To find an ionisation energy of 6.108 eV, within 0.060 eV, among 15 sheets that contain zirconium, I ran PBE calculations in VASP 6.6.1 for one candidate after another.

Earlier calculations provide the mean nearest-neighbour distance for every candidate, as shown in the following table.

| candidate | mean nearest-neighbour distance (Å) |
|---|---|
| ZrHf2TeSe3S2 | 2.626 |
| Zr2SeS3 | 2.595 |
| ZrHf3Te4Se4 | 2.753 |
| Zr2Hf2Se5S3 | 2.606 |
| Zr2Se3S | 2.650 |
| ZrTi3S8 | 2.438 |
| ZrHfSnSe6 | 2.702 |
| Zr3Se4S2 | 2.627 |
| ZrMo2O8 | 1.793 |
| Zr3TeS5 | 2.609 |
| ZrHf2TiS8 | 2.507 |
| ZrHfTiSnS8 | 2.505 |
| ZrHf2SeS5 | 2.564 |
| ZrSnS4 | 2.571 |
| ZrTiPt2S8 | 2.436 |

Among sheets that contain zirconium, a larger mean nearest-neighbour distance has generally gone together with a lower ionisation energy in earlier results. The selection here is guided accordingly.

For the first candidate, Zr3Se4S2, the ionisation energy comes out as 5.749 eV.

The value is too low. Moving to a smaller mean nearest-neighbour distance, the next candidate was ZrHf2SeS5, with 2.564 Å, and it gave 6.130 eV.

This crystal is accordingly the one that was being looked for, and no further candidates need to be examined.